# Setting the lattice parameter c of TaW2N3 (Amm2) by share of N replaced by C

The goal is the share of N replaced by C at which TaW2N3 (Amm2) has a lattice parameter c of 7.7815 Å, to within 0.0090 Å. Each run uses PET-OMat-S in UPET 0.3.1. The available settings are 0, 16.7, 50, 83.3 and 100 %. No others can be computed.

The first setting tried is 100 %. It yields 7.8349 Å. The value from the first run is too high. That run used an extreme setting, so every remaining setting lies on one side. We try 50 % next and get 7.7755 Å. This is within the tolerance. The search ends.